Suppose we want a crystal with a minimum direct gap of 2.05 eV, give or take 0.08 eV, among 10 crystals of three elements. We calculate the minimum direct gap of the candidates one by one with r2SCAN+D3(BJ), using GPAW. The structures themselves come from an earlier relaxation with PBEsol, not from the method used for the properties.

The mean atomic mass is already known for every candidate and is listed in the table below.

| candidate | structure | mean atomic mass (u) |
|---|---|---|
| CsPbBr3 | cubic perovskite | 115.96 |
| MgCd3S4 | P-4m2 | 61.22 |
| AlAgO2 | R-3m | 41.71 |
| Zn5TeSe4 | Imm2 | 77.04 |
| Cu5AuI6 | P3m1 | 106.34 |
| MgGeN2 | I-42d | 31.24 |
| Si2CN4 | P2_1/m | 17.74 |
| MgZnO2 | Pmm2 | 30.42 |
| HgCdTe2 | P3m1 | 142.05 |
| NaAgCl2 | R3m | 50.44 |

Our choice was guided by earlier results for crystals of three elements, which show that those with a higher mean atomic mass mostly have a smaller minimum direct gap.

First we calculate AlAgO2, which gives 3.33 eV. The result is above the target. Following the rule of thumb, we turn to a higher mean atomic mass and try Cu5AuI6 (106.34 u), which gives 1.26 eV. If the result changes linearly with the mean atomic mass through the last two points, the target lies at about 81.67 u. We therefore take Zn5TeSe4, whose mean atomic mass of 77.04 u is the closest left, and get 1.54 eV. Since we are below the target, we look for a lower mean atomic mass. For NaAgCl2 it is 50.44 u, and the result is 2.46 eV. A linear estimate from the last two results points to a mean atomic mass of roughly 62.29 u. Among the crystals not yet calculated, MgCd3S4 is nearest at 61.22 u, and we obtain 2.03 eV. With this result the crystal meets the requirement, and the search stops.